## HgI2 (2H-MoS2 type): setting the band gap through the choice of isotropic strain

To find the isotropic strain at which HgI2 (2H-MoS2 type) has a band gap of 0.24 eV (within 0.03 eV), I ran a series of r2SCAN+rVV10 calculations in the unnamed code. Calculations can only be run at the following settings: -4.21, 0, +1.4 and +4.21 %.

At 0 %, the calculation gives 0.66 eV.
The value is above the target. Since one point does not indicate the direction, I tried +1.4 % next, which gave 0.76 eV.
Drawing a straight line through the two most recent points puts the target near -5.9 %, so the next run is at -4.21 %, the closest setting available, and it yields 0.25 eV.
With the result inside the tolerance, the search stops at this point.